# Pressure as a control parameter for the lattice parameter a of CaSe (rock salt)

Calculations with PBEsol+D3 in SIESTA 5.4.2 are used to locate the pressure at which CaSe (rock salt) has a lattice parameter a of 5.7564 Å, within 0.0100 Å. Calculations are available only at 0, 1, 2 and 4 GPa.

The search starts at 0 GPa, where the result is 5.8417 Å. It is known that pressure usually shortens the lattice parameters. Given a result that is too high, the search continued with 1 GPa, which gave 5.8080 Å. A linear estimate from the last two runs places the target near 2.5 GPa. The closest setting that can be used is 2 GPa, and it yields 5.7773 Å. Since the last step did not go far enough, the setting is advanced to 4 GPa, which yields 5.7226 Å. No available setting meets the tolerance. The results for 2 GPa and 4 GPa, which are neighbours, bracket the target of 5.7564 Å without reaching it. Of the two, 2 GPa comes closest at 5.7773 Å. Linear interpolation places the target at about 2.8 GPa.

The table that follows gives each run from the preceding description in chronological order.

```
pressure (GPa)	a (Å)
0	5.8417
1	5.8080
2	5.7773
4	5.7226
```